The task is to find which of 12 single layers that contain sulfur has an electron affinity of 3.448 eV, within 0.060 eV. The electron affinity is calculated for one candidate at a time, with PBE in CP2K. The table below shows the band gap for each candidate. These values come from earlier calculations.

| candidate | band gap (eV) |
|---|---|
| W3MoSe2S6 | 1.685 |
| TaSeSI2 | 1.327 |
| Zr2Hf2Se5S3 | 0.681 |
| Cu2WS4 | 1.654 |
| Sb2Te2S | 0.745 |
| Ga4SeS5 | 2.127 |
| ZnAl2S4 | 1.586 |
| ZrHf2TeSe4S | 0.185 |
| MoSnS4 | 0.000 |
| P2Te2S | 0.733 |
| Y2Te2S | 0.703 |
| Hf3TeSe2S3 | 0.704 |

Among single layers that contain sulfur, a larger band gap mostly goes with a smaller electron affinity. Earlier results show this. The choice of candidate follows from it.

First candidate: TaSeSI2. The calculation gives 3.716 eV. The result is above the target. So a crystal with a larger band gap comes next: ZnAl2S4, at 1.586 eV. It yields 3.442 eV. The match is found. The search ends here, after two runs.